The question for Ge2SiN4 (I-42d) is at which biaxial strain in the (001) plane its minimum direct gap reaches 3.08 eV, within 0.03 eV. We are answering it with r2SCAN calculations in GPAW 26.7.0. For the geometry, we relied on structures relaxed earlier with PBEsol. Runs are only possible at -2, -1, 0, +1 and +2 %.

At 0 %, the starting point, the result is 3.25 eV. Too high so far. To see which way the value moves, we ran a second point at -1 % and got 3.40 eV. A straight line through the last two runs reaches the target at about +1.1 %. The nearest setting we can use is +1 %, which gives 3.08 eV. This meets the target of 3.08 eV within the tolerance, and the search is finished.